At which biaxial strain in the (0001) plane does the mean nearest-neighbour distance of Al2InAs3 (P3m1) reach 2.481 Å, within 0.001 Å? Calculations with r2SCAN in VASP answer this. The calculations can be done at -3, -2, -1 and 0 % only.

A first run at -3 % gives 2.459 Å. A value that is too low calls for a change of setting. Since stretching a crystal usually moves its atoms apart, the change went toward -1 %. This gave 2.475 Å. A linear estimate from the last two runs points to about -0.3 %. We run the closest setting, 0 %, and get 2.481 Å. This meets the target of 2.481 Å within the tolerance. The search ends after three runs.

All runs described above are listed here in order.

| strain (%) | mean nearest-neighbour distance (Å) |
|---|---|
| -3 | 2.459 |
| -1 | 2.475 |
| 0 | 2.481 |